This section determines the strain along [001] under uniaxial stress that brings the volume per atom of NaH (rock salt) to 13.272 Å³ within 0.020 Å³. The calculations use PBE+D3(BJ) in Quantum ESPRESSO 7.5. Our calculations admit no settings other than -2.4, -1.2, 0, +1.2 and +2.4 %.

At -1.2 %, the starting point, the calculation yields 13.077 Å³. So far the value is too low. Given that stretching a crystal usually gives it more volume, the search turns to +1.2 %, where the calculation yields 13.282 Å³. This lies within the tolerance, and the search ends after two runs.